# Adjusting pressure to reach a set lattice parameter c for Ru (hcp)

Task: find the pressure at which the lattice parameter c of Ru (hcp) reaches 4.247 Å, within 0.001 Å. Calculations use WC in SIESTA. Runs can only be made at the following settings: 0, 2, 4, 6 and 8 GPa.

At 0 GPa, the first calculation yields 4.267 Å. Status: the value is too high. It is known that pressure usually shortens the lattice parameters. Setting 4 GPa lies on the side this indicates, and its result is 4.254 Å. Fitting a straight line to the last two results puts the target near 6.2 GPa. A run at 6 GPa, the nearest available setting, yields 4.247 Å. This is within tolerance of the target, and the search ends.